## Which of the crystals that contain zinc comes closest to a target shear modulus

To find a crystal among 11 crystals that contain zinc with a shear modulus of 31 GPa (within 3 GPa), I calculated candidates one at a time using SevenNet-0 in SevenNet.

The table below lists the formation energy of each candidate, as known from earlier calculations.

| candidate | structure | formation energy (eV/atom) |
|---|---|---|
| ZrZnO3 | R3c | -2.53 |
| Mg3Zn2CdO6 | Pm | -1.97 |
| Zn4CdO5 | Cm | -1.37 |
| Zn2HgTe2Se | P3m1 | -0.40 |
| MgZn2 | cubic Laves | -0.12 |
| TiZnO3 | R-3c | -2.36 |
| ZnGeAs2 | I-42d | -0.17 |
| ZnCd3Te4 | P-43m | -0.48 |
| ZnNiTe2 | R3m | -0.28 |
| HfZn2SiO6 | P2_1/c | -2.33 |
| MgZn3Cd2O6 | P31m | -1.50 |

Earlier results for crystals that contain zinc show that those with a higher formation energy mostly have a lower shear modulus, which helps guide the choice.

First up is TiZnO3, which gives 84 GPa. Since the result is above the target, I picked ZnCd3Te4, with a higher formation energy of -0.48 eV/atom, and got 11 GPa. That is too low, so a crystal with a lower formation energy comes next: Zn4CdO5, whose formation energy is -1.37 eV/atom. It gives 33 GPa. With that, the search is over, since this crystal meets the target within tolerance.